Our goal: tune the pressure until the elastic constant C44 of VZn3 (Cu3Au type) comes to 103.91 GPa, to within 0.90 GPa. Each run is a PBEsol calculation done in VASP. Keep in mind that runs are possible only at 0, 2, 4 and 8 GPa, and at no other setting.

The first run is at 0 GPa, and it gives 98.82 GPa.

Since the first run sat at one end of the range and its value was already too low, there is only one direction left to go. So we move to 2 GPa, which gives 103.79 GPa.

This is close enough to 103.91 GPa, and we can stop after two runs.